## A target volume per atom among crystals of four elements

Our target is a volume per atom of 18.6 Å³, within 0.6 Å³, among 12 crystals of four elements. The volume per atom is calculated one crystal at a time with PBEsol in SIESTA. The mean atomic mass is already known for every candidate, as listed below.

```json
[
  {"candidate": "Si2GeSnO8", "structure": "Cmm2", "mean atomic mass (u)": 31.29},
  {"candidate": "TaAlCN", "structure": "P3m1", "mean atomic mass (u)": 58.49},
  {"candidate": "ZrTi2VSi4", "structure": "Pmmm", "mean atomic mass (u)": 43.78},
  {"candidate": "TaSn2BiO6", "structure": "Pmm2", "mean atomic mass (u)": 72.33},
  {"candidate": "SrCuPdGe2", "structure": "I-4m2", "mean atomic mass (u)": 80.57},
  {"candidate": "ScAl3B2N6", "structure": "Cm", "mean atomic mass (u)": 19.30},
  {"candidate": "Zn6TeSe4S", "structure": "P3m1", "mean atomic mass (u)": 72.32},
  {"candidate": "La4BiSbO4", "structure": "P4/mmm", "mean atomic mass (u)": 95.04},
  {"candidate": "ZnCdSeO", "structure": "I2_12_12_1", "mean atomic mass (u)": 68.19},
  {"candidate": "Na2LiTlTe3", "structure": "P4/mmm", "mean atomic mass (u)": 91.44},
  {"candidate": "NaLi4Ag3S4", "structure": "P-43m", "mean atomic mass (u)": 41.88},
  {"candidate": "Li6SbAsO8", "structure": "P2", "mean atomic mass (u)": 22.89}
]
```

We can use a trend from earlier results. For crystals of four elements, the volume per atom is mostly larger where the mean atomic mass is higher. The first candidate, Zn6TeSe4S, comes out at 23.3 Å³. Too high, so we move to a lower mean atomic mass and try TaAlCN (58.49 u), which gives 12.5 Å³. Going by a straight line through the last two points, a mean atomic mass of about 66.30 u should hit the target. The nearest candidate left is ZnCdSeO (68.19 u), giving 18.9 Å³. This crystal meets the target, and we stop after three runs.